**On the pressure at which Pd4SiGe (Pmmn) attains a set volume per atom**

For Pd4SiGe (Pmmn), the pressure is varied until the volume per atom equals 14.532 Å³ within 0.030 Å³. All runs use PBE in VASP 6.6.1. Only the settings 0, 2, 4 and 6 GPa can be used for runs.

First, 0 GPa is tried, giving 14.903 Å³. So far the result is too high. It is known that pressure lowers the volume per atom. The next setting was therefore 2 GPa, which gave 14.705 Å³. A linear estimate from the last two runs puts the target near 3.7 GPa. The closest setting available is 4 GPa, which gives 14.529 Å³. This is within the tolerance of the target, and the search ends.